The question addressed here is at which strain along [100] under uniaxial stress the density of SiO2 (C222_1) reaches 2.14 g/cm³, within 0.01 g/cm³, and calculations with VASP at the MS-B86bl level are used to answer it. It should be kept in mind that the available settings are limited to -2, -1, 0, +1 and +2 %.

The opening run is made at 0 % and returns 2.08 g/cm³. The result so far was too low, and since stretching a crystal usually lowers its density, the next run used -2 %, which gave 2.14 g/cm³. This lies within the tolerance, and the search ended there.